The goal is a mean nearest-neighbour distance of 2.8606 Å, within 0.0300 Å, found among 10 crystals that contain silver. The mean nearest-neighbour distance of each candidate is calculated in turn with PET-OMat-S in UPET.

Already known for all candidates is the mean atomic mass, listed below.

```
candidate  structure  mean atomic mass (u)
Ag3Au3Sn2         Pm                143.99
Y2CoAg        P4/mmm                 86.15
CuAg            P3m1                 85.71
Ag2B            Pnnm                 75.52
LaMgAg2      Heusler                 94.74
Ag3PbP7       P2_1/m                 67.97
NiAgPdSn        Amm2                 97.92
Sc2Ag2Sn      P4/mbm                 84.87
Cu2Ag7Sn3       P3m1                103.19
AgSbS2          R-3m                 73.44
```

In earlier results for crystals that contain silver, the mean nearest-neighbour distance was mostly larger where the mean atomic mass was higher. This helps decide which candidate to try. The search opens with Y2CoAg, whose mean nearest-neighbour distance is 2.9803 Å. Since the result is too high, we turn to Ag2B, which has a lower mean atomic mass (75.52 u). It gives 2.2181 Å. By a linear estimate, the target needs a mean atomic mass of about 84.48 u. Among the remaining crystals, Sc2Ag2Sn is closest at 84.87 u. Its result is 2.8612 Å. That fits the target of 2.8606 Å. The crystal is found after three runs.